Finding the share of Al replaced by In that gives ScAl3 (Cu3Au type) a target density of states near the Fermi level

Using FLEUR MaX-R8.1 at the PBE level, we search for the share of Al replaced by In that brings the density of states near the Fermi level of ScAl3 (Cu3Au type) to 0.46 states/eV per atom within 0.01 states/eV per atom. Geometry relaxation had been carried out with PBEsol before these calculations. The accessible settings are limited to 0, 33.3, 66.7, 83.3 and 100 %.

At 66.7 %, the initial calculation yields 0.41 states/eV per atom. Below target after one run, the search continues at 0 %, with a result of 0.33 states/eV per atom. Since the previous step moved away from the target, the search turns to 100 %, yielding 0.46 states/eV per atom. This lies within the tolerance of the target, so the search ends after three runs.